### Search for the pressure that yields a target volume per atom in Ba2CuAuAs2 (P-6m2)

The pressure at which the volume per atom of Ba2CuAuAs2 (P-6m2) reaches 26.5 Å³, within 0.1 Å³, is determined from r2SCAN calculations performed with VASP 6.6.1. The accessible settings were limited to 0, 2, 4, 6 and 8 GPa, and no intermediate values were considered.

The first run, at 4 GPa, gives 24.9 Å³.

0 GPa was tried next, because the value so far was too low and pressure lowers the volume per atom. It gave 26.5 Å³.

This result is within the tolerance, so the search was concluded.